The question here is which of 11 crystals of space group P3m1 that contain carbon has an elastic constant C44 of 52.6 GPa, within 6.0 GPa. The elastic constant C44 is calculated for one candidate at a time with PET-OMat-S in UPET.

Earlier calculations give the formation energy of each candidate, as listed below.

```
candidate   formation energy (eV/atom)
TiNbC                          -0.5676
Ti3Ta5C4                       -0.5510
Ta2NbCN2                       -0.9200
TiTaC                          -0.6366
Si3Ge5Sn3C                      0.2643
Ti2Mo2CN3                      -0.7950
V4MoAs4C                       -0.3028
Ge2Pb3C                         0.7728
HfSnC2                          0.1830
VSnBC                           0.2454
TiVC                           -0.5687
```

For crystals of space group P3m1 that contain carbon, earlier results indicate that a higher formation energy usually comes with a lower elastic constant C44. The search uses this as a guide.

A first calculation for VSnBC yields 3.6 GPa. The result is too low, so the next candidate should have a lower formation energy: V4MoAs4C, at -0.3028 eV/atom, which gives 141.9 GPa. According to a linear estimate from the last two results, the target lies at a formation energy of about 0.0512 eV/atom. Among those left, HfSnC2 is nearest (0.1830 eV/atom) and gives 50.7 GPa. The tolerance is satisfied, which identifies this crystal as the one the search was looking for.